This section determines the share of S replaced by Te at which the lattice parameter a of Pb4SeS3 (Pmmm) reaches 4.4706 Å, within 0.0100 Å, using r2SCAN calculations in VASP 6.6.1. Calculations are available only at the settings 0, 33.3, 66.7 and 100 %.

The search begins at 0 %, where the result is 4.2607 Å. The value from the first run, made at the end of the available range, is too low. The search accordingly moves to the settings that remain on one side, beginning with 33.3 %, which gives 4.3693 Å.

A linear estimate from the last two results places the target near 64 %. The closest setting available, 66.7 %, yields 4.4739 Å. This is within the tolerance, and the search ends after three runs.

The runs are summarized below in the sequence in which they were made.

| share replaced (%) | a (Å) |
|---|---|
| 0 | 4.2607 |
| 33.3 | 4.3693 |
| 66.7 | 4.4739 |